**How the volume per atom of Zn2CdHgTe4 (Cm) responds to biaxial strain in the (001) plane**

The target is a volume per atom of 31.268 Å³ for Zn2CdHgTe4 (Cm), with a tolerance of 0.030 Å³. The setting varied is the biaxial strain in the (001) plane. Each run uses PBEsol in Quantum ESPRESSO. The set of possible settings was limited to -1, -0.5, 0, +0.5 and +1 %.

We begin at 0 %. The result is 31.105 Å³.

The value obtained so far is too low. Since stretching a crystal usually gives it more volume, the search moves to +0.5 %. This run gives 31.249 Å³.

This value meets the target of 31.268 Å³ within the tolerance. The search is complete.